We look for the strain along [001] under uniaxial stress that brings the volume per atom of AlGaBiAs (Pmm2) to 28.46 Å³, to within 0.02 Å³, calculating with PBE in VASP. Only the settings -1, 0, +1 and +2 % were available for the calculations.

The search begins at 0 %, with a result of 28.23 Å³. The value so far is too low. Since stretching a crystal usually gives it more volume, the next setting should lie on the side that corrects this, so we try +1 %, which gives 28.34 Å³. The straight line through the last two points meets the target at roughly +2.1 %. At +2 %, the closest available setting, the result is 28.45 Å³. With this result inside the tolerance, we can stop the search.

The table below lists all the runs described above, in the order in which they were made.

| strain (%) | volume per atom (Å³) |
|---|---|
| 0 | 28.23 |
| 1 | 28.34 |
| 2 | 28.45 |